**Locating the biaxial strain in the (001) plane that yields a desired density of states near the Fermi level for NiPdGe2 (Pmn2_1)**

The aim is a density of states near the Fermi level of 0.37 states/eV per atom (tolerance 0.01 states/eV per atom) for NiPdGe2 (Pmn2_1), to be reached by varying the biaxial strain in the (001) plane. Calculations use LDA in SIESTA 5.4.2. Calculations are available only at -4.5, -3, -1.5 and 0 %.

The first run, at 0 %, gives 0.26 states/eV per atom. The opening run at the edge of the range produced a value that is too low. With one side excluded, the search continues at −1.5 %, which yields 0.28 states/eV per atom. Right direction, insufficient step: we continue to −3 % and obtain 0.32 states/eV per atom. Drawing a straight line through the last two results points to about −4.9 %. The run at −4.5 %, closest to this, gives 0.37 states/eV per atom. No further adjustment is required, as this result meets the tolerance.